A wanted density for GaBN2 (Pmm2) by adjusting the pressure

The question is which pressure gives GaBN2 (Pmm2) a density of 4.30 g/cm³, with a tolerance of 0.02 g/cm³. LDA calculations in GPAW settle it. Only the settings 0, 1.5, 3 and 4.5 GPa are available for calculation, and no values in between can be run.

The search begins at 4.5 GPa, with a result of 4.50 g/cm³.

It is known that pressure raises the density. Because the current value is too high, the next run used 1.5 GPa and obtained 4.29 g/cm³.

That result is within the tolerance, and the search stops after two runs.